The goal is a lattice parameter b of 10.6363 Å for Ga2BP3 (Imm2), with a tolerance of 0.0300 Å, and the setting we vary is the pressure. Each run is a PET-MAD-S 1.6 calculation in UPET. We can only run the calculation at a fixed set of settings, namely 0, 5, 10 and 20 GPa.

At 0 GPa, the first calculation comes out at 10.8683 Å. The value so far is too high. We know that pressure usually shortens the lattice parameters, so the next setting should lie on the side that corrects this. That points to 5 GPa, which gives 10.7107 Å.

We moved in the right direction but fell short, so the next run is further on, at 10 GPa, giving 10.5824 Å. Neither 5 GPa nor 10 GPa gives a result within the tolerance of the goal, even though 10.6363 Å lies between them and they are neighbours. The closer one is 10 GPa, which gives 10.5824 Å. Interpolating linearly between the two results, we would expect to reach the target at about 7.9 GPa.

The runs from the steps above are collected in the table below, in order.

| pressure (GPa) | b (Å) |
|---|---|
| 0 | 10.8683 |
| 5 | 10.7107 |
| 10 | 10.5824 |